For SnS (Cmcm), the biaxial strain in the (010) plane is sought at which the band gap comes to 1.06 eV (within 0.04 eV). The runs use evGW@r2SCAN in VASP. The crystal structures were relaxed beforehand with r2SCAN. Only the settings -1, 0, +1 and +2 % are available for runs.

Starting at 0 %, the result is 0.81 eV. Too low. With one run the direction is unknown, so a second run is made at −1 %. It gives 0.58 eV. A linear estimate from the last two runs gives about +1.1 %. The next run uses the nearest setting, +1 %, and gives 1.04 eV. This matches the target of 1.06 eV within the tolerance, so the search ends after three runs.